We look for the shear strain between [11-20] and [0001] that brings the mean nearest-neighbour distance of ZnCd7Se8 (P3m1) to 2.5800 Å, to within 0.0004 Å, with Stillinger-Weber calculations run in LAMMPS. Only 0, +1.2, +2.4 and +3.6 % are available as settings for the runs.

We start at 0 % and obtain 2.5828 Å. Since the first run, at an extreme setting, came out too high, the search can only move in one direction. +1.2 % is next and yields 2.5798 Å. The result is close enough to 2.5800 Å, and the search ends here. By interpolation, the setting for exactly 2.5800 Å is about +1.12 %.